**Tuning the volume per atom of AlRu (CsCl type) by biaxial strain in the (110) plane**

At which biaxial strain in the (110) plane the volume per atom of AlRu (CsCl type) reaches 13.930 Å³, within 0.030 Å³, is determined below by a series of MACE-MPA-0 calculations in MACE 0.3.16. The available runs are restricted to the settings -1.6, -0.8, 0, +0.8 and +1.6 %.

The first run, at 0 %, gives 13.627 Å³. As the current value is too low and stretching a crystal usually gives it more volume, the search moves to +0.8 %. The result there is 13.776 Å³.

A linear estimate from the last two runs places the target near +1.63 %. The closest setting available, +1.6 %, yields 13.923 Å³. With this result the target of 13.930 Å³ is met within the tolerance, and the search ends.